This section seeks the pressure at which GaInSb2 (R3m) attains a maximum zone-centre phonon frequency without LO shift of 216.90 cm⁻¹, to within 0.90 cm⁻¹, using r2SCAN as implemented in the unnamed plane-wave code. Calculations are available only at 0, 1, 2 and 4 GPa, so the answer can be given only in terms of these settings.

The search begins at 0 GPa, where the calculation yields 208.02 cm⁻¹.

The opening run used a setting at the limit of the range, and its value turned out to be too low. This left only one side of the range open, so the search moved on to 2 GPa, where the value was 216.97 cm⁻¹. Since this agrees with the target of 216.90 cm⁻¹ within the tolerance, no further runs are needed.